## Search over biaxial strain in the (001) plane for a target in-plane stress of NiPtGe2 (Pmn2_1)

This search looks for the biaxial strain in the (001) plane that gives NiPtGe2 (Pmn2_1) an in-plane stress of -0.9 GPa, within 0.2 GPa. All runs use PET-OMat-S in UPET. The choice is limited to -1, -0.5, +0.5 and +1 %. Runs at other settings are not possible.

At -1 %, the first calculation gives -1.8 GPa. More stretching needs more tensile stress. The value so far is too low. So -0.5 % is tried next. It gives -0.9 GPa. Done. -0.5 %, with -0.9 GPa. Total: two runs.